### Searching among crystals that contain germanium for a chosen volume per atom

Here 13 crystals that contain germanium are screened for a volume per atom of 17.03 Å³, within 0.60 Å³. The volume per atom of each candidate is computed separately with PBEsol in the unnamed plane-wave code.

The candidates and their known mean atomic masses are listed below.

| candidate | structure | mean atomic mass (u) |
|---|---|---|
| Ge3Sn3P2N6 | P-6 | 51.4 |
| Ge4TeSe3 | R3m | 81.9 |
| Si7Ge5 | Cm | 46.6 |
| SiGe4Sn5 | R3m | 91.2 |
| TiTaSi2Ge2 | C2 | 71.7 |
| VCo6Ge6 | P6/mmm | 64.6 |
| Si2Ge3Pb | Cm | 80.2 |
| CdAu2GeTe4 | I-42m | 136.2 |
| SnGeSiC | Cm | 57.9 |
| GeO2 | Pa-3 | 34.9 |
| CoPt3SiGe3 | Pm | 111.3 |
| Sc2Al2GeC2 | R3m | 34.4 |
| Ru2SiGe3 | P3m1 | 74.7 |

Within crystals that contain germanium, earlier results show a trend. Those whose mean atomic mass is higher mostly have a volume per atom that is larger. This trend guides which candidate is taken next.

SnGeSiC is calculated first. The result is 17.74 Å³.

Since the result is too high, Ge3Sn3P2N6 is chosen next for its lower mean atomic mass of 51.4 u. It yields 17.41 Å³.

With this result, the target of 17.03 Å³ is met within the tolerance. The crystal sought has thus been found.